# Adjusting the thickness of a film with (110) faces to set the band gap of GaAlN2 (P4/mmm)

To find the thickness of a film with (110) faces for which the band gap of GaAlN2 (P4/mmm) equals 1.229 eV within 0.020 eV, we run a series of PBE+D3(BJ) calculations in SIESTA. The structures used here come from a prior relaxation with PBEsol. Runs can be carried out at 4.1, 8.3, 12.4 and 16.6 Å but not in between or beyond these settings.

The first run, at 12.4 Å, gives 0.908 eV. This is too low, and a single run does not show which way to go, so a second run follows at 4.1 Å. It gives 1.220 eV. With the result inside the tolerance around the target of 1.229 eV, the search is complete.